Search for a target isotopically pure lattice thermal conductivity at 300 K among crystals that contain antimony

The search seeks, among 10 crystals that contain antimony, one with an isotopically pure lattice thermal conductivity at 300 K of 32 W/(m K) to within 1 W/(m K), calculating each candidate in turn with PET-MAD-S 1.6 in UPET. For each candidate, the transverse speed of sound from earlier calculations is as follows.

```
candidate	transverse speed of sound (km/s)
Sr3SbN (Pm-3m)	2.83
Al3Ga3Sb5As (P3m1)	2.54
Al5Sb2As3 (Imm2)	2.96
In5Sb2As3 (Imm2)	2.01
InAlSb2 (R3m)	2.13
Al2GaInSb4 (P3m1)	2.29
BaCa2Sb2 (P-3m1)	2.21
Al3SbAsP (P3m1)	3.19
Al2GaSb2P (Cm)	2.84
GaIn5SbP5 (Pmm2)	2.46
```

Candidates are selected according to a trend among crystals that contain antimony: earlier results show that a higher transverse speed of sound mostly goes with a higher isotopically pure lattice thermal conductivity at 300 K.

The first calculation, of In5Sb2As3, yields 10 W/(m K). To raise the result, Sr3SbN, with a higher transverse speed of sound of 2.83 km/s, is calculated next: 3 W/(m K). The value for Sr3SbN runs against the expected trend, and transverse speed of sound alone does not determine the outcome. Since the value is too low, Al3SbAsP follows, with its higher transverse speed of sound of 3.19 km/s. The result is 32 W/(m K). This crystal meets the criterion, and the search concludes after three runs.